## Band gap as a selection criterion for crystals that contain silicon

The aim is to identify which of 15 crystals that contain silicon has a band gap of 3.9 eV, within 0.2 eV. The band gap is calculated for one candidate at a time, using LDA in Quantum ESPRESSO. The geometries were taken from an earlier relaxation carried out with PBEsol. Each candidate is listed below together with its mean atomic mass, which is already known.

```
candidate     structure  mean atomic mass (u)
Ni2PdPtSi3Ge         Pm                    72
Co8Si7Ge             R3                    46
Si5GeN8              Pm                    23
HfSi2O6            C222                    37
HfSi2N4           I-42d                    42
TiVSi2             Pmm2                    39
HfSiSe           P4/nmm                    95
Y2SiGeO7             Cm                    36
K2CdSiS4          I-42m                    43
NiIrSi             Amm2                    93
Si3GeO8            Immm                    24
Li2CdSiS4         I-42m                    35
CoPt2Si6           Immm                    69
Pt2SiSn          Pmn2_1                   134
HfSi2N4             R3m                    42
```

For crystals that contain silicon, previous results indicate that the band gap is mostly smaller where the mean atomic mass is higher. The next candidate is chosen on this basis.

HfSi2N4 (R3m) is taken as the first candidate. The calculated band gap is 2.3 eV. Since the result falls short of the target, the next candidate should have a lower mean atomic mass. Si5GeN8, at 23 u, is selected and yields 4.0 eV. With this result the search is complete after two runs. The crystal matches 3.9 eV within the tolerance.